Here we search for the thickness of a film with (10-10) faces at which the electron affinity of InSb (wurtzite) equals 4.06 eV to within 0.02 eV, using PBE in Quantum ESPRESSO 7.5. The settings we can compute are limited to 4.1, 8.1, 12.2 and 16.2 Å.

To begin with, we calculate at 16.2 Å and get 4.23 eV. A first run at the outermost setting gave a value that was too high. The only way to go from there is toward the other end, so we tried 12.2 Å next and got 4.07 eV. That is within the tolerance, so the search stops here.